Among 10 crystals that contain silicon, we look for one whose isotopically pure lattice thermal conductivity at 300 K equals 191.91 W/(m K), within 20.00 W/(m K), calculating one candidate after another with PET-MAD-S 1.6+D3(BJ) in UPET. For all candidates, the mean atomic mass is available beforehand, as listed below.

| candidate | mean atomic mass (u) |
|---|---|
| SiC (wurtzite) | 20.0 |
| SiC (zinc blende) | 20.0 |
| SiSn (wurtzite) | 73.4 |
| SiSn2PbO8 (Cmmm) | 50.1 |
| ZrSiO4 (I4_1/amd) | 30.6 |
| ZrHfSi2O8 (I-4m2) | 37.8 |
| HfSiO4 (I4_1/amd) | 45.1 |
| NiSi3P4 (I-42m) | 33.4 |
| SiGeSn2O8 (Cmmm) | 38.8 |
| TiSiC2 (R3m) | 25.0 |

The choice follows a trend in earlier results for crystals that contain silicon: where the mean atomic mass is higher, the isotopically pure lattice thermal conductivity at 300 K is mostly lower.

The search begins with SiC (wurtzite). Its isotopically pure lattice thermal conductivity at 300 K comes out at 549.40 W/(m K). To bring the result down toward the target, we choose a higher mean atomic mass: HfSiO4 with 45.1 u, giving 21.42 W/(m K). The last two results suggest, by a linear estimate, a mean atomic mass of about 37.0 u, so the next candidate is ZrHfSi2O8 (37.8 u). Its result is 18.49 W/(m K). For ZrHfSi2O8, the rule of thumb fails: the result moves away from the target. The mean atomic mass is therefore only a rough guide, and we keep searching. Since the value is too low, the next choice is TiSiC2, with a lower mean atomic mass of 25.0 u. The calculation returns 179.13 W/(m K). This crystal matches the target of 191.91 W/(m K), so no further candidate is needed.